## Locating a crystal with a set band gap among crystals that contain gallium

Among 10 crystals that contain gallium, a band gap of 0.55 eV, within 0.06 eV, is sought. Each candidate is calculated in turn with PW91 in GPAW.

The mean nearest-neighbour distance of each candidate, known from earlier calculations, is listed below.

```
candidate,mean nearest-neighbour distance (Å)
AlGaCu2O4 (P-3m1),1.905
AlGaSe3 (Cm),2.469
Al2Ga4As5P (Cm),2.456
GaInO3 (R3c),2.017
ScGaN2 (P3m1),2.020
Ga6AsN5 (P31m),2.033
Al2GaP3 (Imm2),2.385
GaIn3Se4 (I-42m),2.706
GaInN2 (P3m1),2.045
GaIn3AsP3 (Pmm2),2.510
```

Within crystals that contain gallium, earlier results show mean nearest-neighbour distance and band gap mostly moving in opposite directions, a larger mean nearest-neighbour distance with a smaller band gap. This guides the search. For Al2Ga4As5P, the first candidate, the band gap is 0.73 eV. This is too high, so the next candidate has a larger mean nearest-neighbour distance: AlGaSe3, with 2.469 Å. It gives 0.55 eV. The result is within the tolerance. This crystal is the one sought, found after two runs.